Target: a pressure of -0.36 GPa, within 0.05 GPa, for BaTe (rock salt). Setting varied: uniaxial strain along z. Method: PBE in the unnamed plane-wave code. Only the settings -3, -2.5, -1.5, -1, -0.5, +0.5, +1.5, +2 and +3 % can be computed.

A first calculation at +3 % returns -0.73 GPa.

So far the result is too low. Because stretching a crystal lowers the pressure in it, the search moves to +1.5 %. The result there is -0.39 GPa. The value falls within the tolerance, and no further runs are needed.